Using GPAW 26.7.0 with r2SCAN, we calculate the minimum direct gap of one candidate at a time until one of the 12 crystals that contain copper comes within 0.06 eV of 2.04 eV. The structures used here had already been relaxed with another method, PBEsol. The mean atomic mass of all candidates is known beforehand and is given in the table.

| candidate | structure | mean atomic mass (u) |
|---|---|---|
| LiCuCl2 | Pmn2_1 | 35.3 |
| TaCu3As2I2 | Cmm2 | 96.9 |
| LuCuBrN | P3m1 | 83.1 |
| CuAsSe2 | R3m | 74.1 |
| ScIn2Cu3O6 | C2/m | 46.8 |
| GaIn2Cu3O6 | P-3m1 | 48.8 |
| InCuO2 | R-3m | 52.6 |
| GaIn2Cu3O6 | C2/m | 48.8 |
| In2Cu2Te3S | C2 | 96.4 |
| AlGaCu2O4 | P-3m1 | 36.0 |
| ScIn3Cu4O8 | P2/m | 48.2 |
| NbCu3S4 | P-43m | 51.5 |

We can use what is known about crystals that contain copper. In earlier results, those with a higher mean atomic mass mostly had a smaller minimum direct gap, and we choose the next candidate accordingly.

We begin with InCuO2, which gives 1.23 eV. To bring the result up, we pick a crystal with a lower mean atomic mass, namely LiCuCl2 at 35.3 u. The calculation gives 2.06 eV. This result agrees with 2.04 eV within the tolerance, and the search ends with this crystal after two runs.